**Mean nearest-neighbour distance of TaIrO4 (P2_1/c) against pressure, aiming for a target value**

Runs with r2SCAN+D3(BJ)-ATM in the unnamed code are used to pin down the pressure at which the mean nearest-neighbour distance of TaIrO4 (P2_1/c) equals 1.9870 Å, to within 0.0020 Å. The set-up allows 0, 5, 10, 15 and 20 GPa only, so any answer has to come from one of these.

At 0 GPa the calculation returns 2.0085 Å. Because pressure usually brings the atoms closer together, and the current value is too high, 10 GPa is the setting to try next. It gives 1.9919 Å. Drawing a straight line through the last two points puts the target near 13.0 GPa. We run the nearest available setting, 15 GPa, and get 1.9843 Å. No setting hits the target. 10 GPa and 15 GPa are neighbours and 1.9870 Å lies between their results, but neither is within the tolerance. Closest is 15 GPa at 1.9843 Å. A straight line between the two reaches 1.9870 Å at about 13.2 GPa.